**Films that contain oxygen screened for electron affinity**

This section searches 12 films that contain oxygen for an electron affinity of 4.11 eV, within 0.10 eV. Calculations are done individually with GPAW, using WC. All calculations used geometries relaxed beforehand with PBE.

Values of band gap for each candidate, from earlier calculations, are listed below.

```
candidate,crystal structure,film,band gap (eV)
ZnBi2O6(001),P4_2/mnm,5.0 Å,0.4
Tl6TeO6(0001),R-3,11.2 Å,1.7
Ti3Se2O4(001),–,"7 Å, Se at the surface",0.5
CaSO4(110),F-43m,9.1 Å,4.2
SiO2(001),P4_12_12,8.9 Å,4.0
AlGaO3(100),C2/m,5.9 Å,2.9
Rh2O3(0001),R-3c,9.3 Å,0.4
HfTiO4(100),P2_1,14.8 Å,2.3
TeO2(010),P2_12_12_1,10.2 Å,2.9
Ta2O5(010),Cmmm,19.7 Å,0.9
Mg3Si3S2O7(001),–,"7 Å, S at the surface",1.7
SnO2(0001),P3_221,10.6 Å,1.7
```

For films that contain oxygen, earlier results indicate that a larger band gap mostly goes with a smaller electron affinity. The next candidate is chosen on this basis.

Ti3Se2O4(001) is calculated first and gives 5.63 eV. Since the value is above the target, HfTiO4(100) is chosen next for its larger band gap of 2.3 eV. It yields 4.98 eV. The result exceeds the target. The next candidate has a larger band gap: AlGaO3(100) (2.9 eV), which gives 4.16 eV. This crystal is the one sought, and the search ends.